At which pressure does the shortest interatomic distance of WTe2 (P4_2/mnm) reach 2.670 Å, to within 0.004 Å? Calculations with PBEsol in the unnamed code are used to find out. Calculations can be run only at the following settings: -2, -1, 0, 1.8, 4.2, 9, 18, 30 and 60 GPa.

The first run, at 9 GPa, gives 2.582 Å. As things stand the result is too low. We know that pressure usually brings the atoms closer together, and this points towards -1 GPa. That setting gives 2.669 Å. That is close enough to the target to count, and the search ends here.